Among 12 crystals that contain potassium, which reaches a longitudinal speed of sound of 2.90 km/s to within 0.20 km/s? UPET calculations with PET-OMat-S, one candidate at a time, will tell.

For every candidate, the volume per atom is already available from previous calculations and is listed below.

| candidate | structure | volume per atom (Å³) |
|---|---|---|
| KMgBi | P4/nmm | 34.8 |
| KSbSO2 | P4mm | 19.5 |
| KHf2BiO6 | Amm2 | 14.4 |
| RbKLiInCl6 | F-43m | 27.1 |
| K2WSnO6 | P4/mmm | 13.5 |
| K4MgAsP | R3m | 38.5 |
| KMnAs | P4/nmm | 24.0 |
| K8SeS3 | Pm-3m | 35.7 |
| KPdF3 | cubic perovskite | 15.9 |
| K2NbBiO6 | P4/mmm | 14.4 |
| K2HfMoO6 | P4/mmm | 13.4 |
| K2IrMoO6 | P4/mmm | 12.4 |

Among crystals that contain potassium, a larger volume per atom has mostly gone with a lower longitudinal speed of sound in earlier results, and the search uses this.

The first candidate is RbKLiInCl6, with a longitudinal speed of sound of 3.58 km/s. The value exceeds the target, so the next candidate has a larger volume per atom. KMgBi, at 34.8 Å³, gives 2.84 km/s. The crystal fits the target 2.90 km/s. The search is finished.